**Al3In2P5 (R3m): density controlled by biaxial strain in the (0001) plane**

We look for the biaxial strain in the (0001) plane that brings the density of Al3In2P5 (R3m) to 3.428 g/cm³, within 0.010 g/cm³, using PBEsol calculations in VASP. Only the settings -2, -1, 0, +1 and +2 % are available for runs.

The search starts at 0 %, which gives 3.458 g/cm³. +1 % is chosen next, because the value is too high and stretching a crystal usually lowers its density. It gives 3.409 g/cm³. Neither 0 % nor +1 %, which are neighbours, gives a result within the tolerance of the target, although 3.428 g/cm³ lies between their results. The best is +1 % at 3.409 g/cm³. Interpolating linearly gives about +0.6 % for the target.